We are looking for a crystal among 10 crystals that contain sodium whose maximum zone-centre phonon frequency without LO shift is 225.46 cm⁻¹, give or take 30.00 cm⁻¹. Each candidate is calculated separately with PET-OMat-S in UPET 0.3.1. The table below lists the mean atomic mass of each candidate, which is already known.

```
candidate          mean atomic mass (u)
NaAgB2C2 (P-3m1)                     29
NaLaSbI (P4/mmm)                    103
NaIn (Fd-3m)                         69
CsNaNbSe2 (P3m1)                     81
Na6LiAgS4 (C2/m)                     32
Na5YSe2S2 (P2_1)                     43
NaCdCuTe2 (P-4m2)                    91
NaCuB2Te4 (I422)                     77
NaCoF4 (Cmmm)                        26
Na2SbH2Cl (Pm)                       34
```

Within crystals that contain sodium, earlier results link the two properties. Crystals with a higher mean atomic mass mostly have a lower maximum zone-centre phonon frequency without LO shift, and we pick the next candidate with this in mind.

Our first candidate, NaLaSbI, gives a maximum zone-centre phonon frequency without LO shift of 118.72 cm⁻¹. The value is below the target, so we go to a lower mean atomic mass. NaCdCuTe2, with 91 u, gives 223.79 cm⁻¹. This crystal meets the target of 225.46 cm⁻¹ within the tolerance, so we stop after two runs.